The task is to find, among 11 crystals of space group P4/mmm, a crystal with a maximum zone-centre phonon frequency without LO shift of 237 cm⁻¹, to within 20 cm⁻¹, calculating one candidate at a time with MACE-MPA-0 in MACE. To guide the choice, this is the mean atomic mass of every candidate, already known:

```
candidate,mean atomic mass (u)
Fe2PtRu,101.96
Sr3Fe2CuO6,44.51
ZrCrRu2,86.34
In8Te3SO8,73.07
Sn2Pb2Te3Se,139.20
Zn2Co6BN,50.92
MgNbC2,35.31
NiCu2Hg,96.59
TaNb,136.93
La2AlNiO6,45.95
ScPtSn2,119.36
```

We lean on earlier results for crystals of space group P4/mmm here, which show that those with a higher mean atomic mass mostly have a lower maximum zone-centre phonon frequency without LO shift.

The first candidate is Fe2PtRu, with a maximum zone-centre phonon frequency without LO shift of 199 cm⁻¹. The value is too low. The next choice is therefore NiCu2Hg, which has a lower mean atomic mass of 96.59 u, and its result is 197 cm⁻¹. For NiCu2Hg the rule of thumb fails, and the result drifts away from the target. So the mean atomic mass isn't everything, and we carry on. We're below the target, so we pick ZrCrRu2, whose mean atomic mass of 86.34 u is lower. That gives 239 cm⁻¹. That matches the target of 237 cm⁻¹, so this is the crystal the search was after.